The question is which of 11 crystals that contain molybdenum has a density of states near the Fermi level of 0.50 states/eV per atom, within 0.02 states/eV per atom. The density of states near the Fermi level is calculated with PBEsol in VASP 6.6.1, one candidate at a time. For each candidate the mean nearest-neighbour distance is known from earlier calculations and appears in the following table.

| candidate | structure | mean nearest-neighbour distance (Å) |
|---|---|---|
| TaWMo | Amm2 | 2.74 |
| ZrNbMoC2 | R3m | 2.18 |
| Hf2Mo3N5 | R-3m | 2.18 |
| TiMoSeS | P3m1 | 2.46 |
| TaMoC2 | Pmm2 | 2.20 |
| CoMo2S4 | C2/m | 2.30 |
| IrMoSi | half-Heusler | 2.51 |
| ZrMoSi | Fmmm | 2.60 |
| CoNiIrMo | Pmmm | 2.57 |
| Co9Mo | P-6m2 | 2.44 |
| HfMo3N4 | C2/m | 2.17 |

The choice is guided by earlier results for crystals that contain molybdenum, in which the density of states near the Fermi level is mostly higher where the mean nearest-neighbour distance is larger. The first candidate is CoNiIrMo, with a density of states near the Fermi level of 1.09 states/eV per atom. Since the result lies above the target, the next candidate should have a smaller mean nearest-neighbour distance. The choice is ZrNbMoC2 (2.18 Å), giving 0.30 states/eV per atom. A linear estimate from the last two results places the target near a mean nearest-neighbour distance of 2.28 Å. The closest remaining candidate is CoMo2S4 (2.30 Å), which gives 0.50 states/eV per atom. The result meets the target of 0.50 states/eV per atom within the tolerance, so this is the crystal sought.